Finding the pressure that gives Ni2SnBi (P-6m2) a chosen density of states near the Fermi level

Suppose we need the density of states near the Fermi level of Ni2SnBi (P-6m2) to be 0.449 states/eV per atom, to within 0.004 states/eV per atom. At which pressure does that happen? Calculations with r2SCAN in VASP can tell us. Before you choose, check which settings are available. The calculations exist only for 0, 4, 8 and 16 GPa.

At 0 GPa, the first run comes out at 0.527 states/eV per atom. Because we started at an extreme setting and the result was too high, there is only one direction left to go. Next comes 4 GPa, which gives 0.502 states/eV per atom.

A straight line through the last two runs reaches the target at about 12.5 GPa. The nearest available setting is 16 GPa, which gives 0.446 states/eV per atom. Since this lies within the tolerance, no further runs are needed.